We look for a density of states near the Fermi level of 0.421 states/eV per atom, within 0.030 states/eV per atom, among 11 crystals that contain ruthenium. Each candidate is calculated separately. The method is r2SCAN+rVV10, the program VASP 6.6.1. We did not relax the structures again. They had been relaxed with r2SCAN before. The table gives the known mean atomic mass of each candidate.

| candidate | structure | mean atomic mass (u) |
|---|---|---|
| IrRuSiGe | P2_1 | 99 |
| SrCaRu2O6 | Imm2 | 43 |
| AlRhRuW | P4mm | 104 |
| GaRu3 | I4/mmm | 93 |
| Zr2Ru3MoSi3 | Amm2 | 74 |
| CoRu7 | P-6m2 | 96 |
| Ca2ZrRuO6 | P4/mmm | 37 |
| NiRuMo | C2/m | 85 |
| RbRu2BiO6 | P4/mmm | 59 |
| RhRu5 | C2/m | 101 |
| YRu2Si2 | I4/mmm | 69 |

Earlier results hold a useful hint for crystals that contain ruthenium. Those with a higher mean atomic mass tend to have a higher density of states near the Fermi level. So the mean atomic mass guides the search.

Our first choice is Ca2ZrRuO6. The calculated density of states near the Fermi level is 0.203 states/eV per atom. This lies below the target. So we move to a higher mean atomic mass. RbRu2BiO6 has 59 u and gives 0.418 states/eV per atom. So this is the crystal we were looking for.